### Tuning the mean nearest-neighbour distance of ZnCdO2 (P3m1) by biaxial strain in the (0001) plane

The biaxial strain in the (0001) plane is varied until the calculated mean nearest-neighbour distance of ZnCdO2 (P3m1) comes within 0.0008 Å of 2.0387 Å. All runs use MACE-MPA-0+D3(BJ) in MACE. Results may be obtained at -1, 0, +1 and +2 %, but not at intermediate or other settings.

The search begins at -1 %, where the result is 2.0283 Å.

At this stage the result was too low. It is known that stretching a crystal usually moves its atoms apart. Accordingly, the search moved to +1 %, where the calculated value was 2.0391 Å. This result lies within the tolerance, and the search ended.